The target is a maximum zone-centre phonon frequency without LO shift of 282.02 cm⁻¹, within 20.00 cm⁻¹. There are 11 crystals that contain germanium to choose from. Each is calculated in turn with HSE06 in the unnamed plane-wave code. For each candidate, earlier calculations provide the mean nearest-neighbour distance. These values are given in the table.

| candidate | mean nearest-neighbour distance (Å) |
|---|---|
| Ba6SiGeO2 (P4/mmm) | 2.90 |
| Zr2SiGeO8 (I-4m2) | 1.76 |
| AlNi4Ge3 (Im-3m) | 2.51 |
| SrCuAuGe2 (I-4m2) | 2.70 |
| SrCuPdGe2 (I-4m2) | 2.68 |
| TaGe (rock salt) | 2.61 |
| SrNiGe3 (I4mm) | 2.54 |
| HfTaGe (I4/mmm) | 2.76 |
| Ti3TaGe2 (I4mm) | 2.63 |
| GeO2 (Pbcn) | 1.86 |
| TiNi4Ge3 (Im-3m) | 2.53 |

Earlier results for crystals that contain germanium show a trend. Those with a larger mean nearest-neighbour distance mostly have a lower maximum zone-centre phonon frequency without LO shift. We use this to guide the choice. For GeO2, the first candidate, the calculated maximum zone-centre phonon frequency without LO shift is 834.24 cm⁻¹. Since the value is too high, we move to a larger mean nearest-neighbour distance. The candidate is TaGe (2.61 Å), which gives 245.59 cm⁻¹. A linear estimate from the last two results gives a mean nearest-neighbour distance of about 2.56 Å. The closest remaining candidate is SrNiGe3, at 2.54 Å. It gives 234.33 cm⁻¹. For SrNiGe3, the value moved away from the target. The rule of thumb fails here, and the mean nearest-neighbour distance alone does not decide the result. The search continues. Since the value is too low, we move to a smaller mean nearest-neighbour distance. The candidate is AlNi4Ge3 (2.51 Å), which gives 288.03 cm⁻¹. This matches the target of 282.02 cm⁻¹. The search stops with this crystal.